The task was to set the biaxial strain in the (100) plane so that Fe2C (Pnnm) had a net spin moment per atom of 1.046 μB, within 0.006 μB. Calculations with PBEsol in VASP 6.6.1 answered it. The available settings were -1.5, 0, +1.5 and +3 %. No others could be used.

The search began at +3 %, which gave 1.086 μB.

The first run had used the setting at one end of the range. Its result was too high. Only settings on one side were left. The next was 0 %. It gave 1.013 μB.

Fitting a straight line to the last two points gave about +1.4 %. At +1.5 %, the nearest available setting, the value was 1.050 μB.

That fell within the tolerance. No further run was needed.